# Finding the biaxial strain in the (0001) plane at which AlGa2In3As3P3 (P31m) reaches a target mean nearest-neighbour distance

Question: at which biaxial strain in the (0001) plane does the mean nearest-neighbour distance of AlGa2In3As3P3 (P31m) reach 2.510 Å, within 0.001 Å? Calculations with PBE in the unnamed plane-wave code answer it. Runs are possible only at -1, -0.5, 0, +0.5 and +1 %.

A run at 0 % opens the search with 2.506 Å. With the value too low, the search turns to +1 %, because stretching a crystal usually moves its atoms apart. The run gives 2.514 Å.

A linear estimate places the target at about +0.50 %. Since +0.5 % is the nearest available setting, the next run uses it and gives 2.510 Å. This lies within the tolerance, so the search ends after three runs.